Looking for a shear modulus of 83.61 GPa within 4.00 GPa among 13 crystals with the cubic perovskite structure, calculating one candidate at a time with PBE in Quantum ESPRESSO. For a start, here is the formation energy of each candidate from earlier calculations.

| candidate | formation energy (eV/atom) |
|---|---|
| CsPbF3 | −2.524 |
| LaAlO3 | −3.274 |
| CaTiO3 | −3.090 |
| CsCaCl3 | −2.334 |
| TiGeO3 | −1.987 |
| YTiO3 | −2.952 |
| BaZrO3 | −3.289 |
| MgTlH3 | 0.070 |
| LaGaO3 | −2.579 |
| SrSnO3 | −2.110 |
| GeSnO3 | −0.924 |
| KBiO3 | −1.057 |
| KNbO3 | −2.523 |

Among crystals with the cubic perovskite structure, a higher formation energy mostly goes with a lower shear modulus in earlier results. We use that to guide the choice.

1. We started with BaZrO3. Its shear modulus comes out at 92.23 GPa.
2. The last result is above the target, so the search moves to a higher formation energy. CaTiO3, with −3.090 eV/atom, gives 104.91 GPa.
3. Not what the rule of thumb predicted: CaTiO3 is further off. Formation energy isn't everything here. On to the next. Since the value exceeds the target, the next candidate is KNbO3, whose formation energy is higher at −2.523 eV/atom. Its result is 114.15 GPa.
4. That went the wrong way for KNbO3. Formation energy clearly isn't the whole story, but the search goes on. Since the value exceeds the target, the next candidate is TiGeO3, whose formation energy is higher at −1.987 eV/atom. Its result is 82.60 GPa.

So this crystal is the one the search was after. Done after four runs.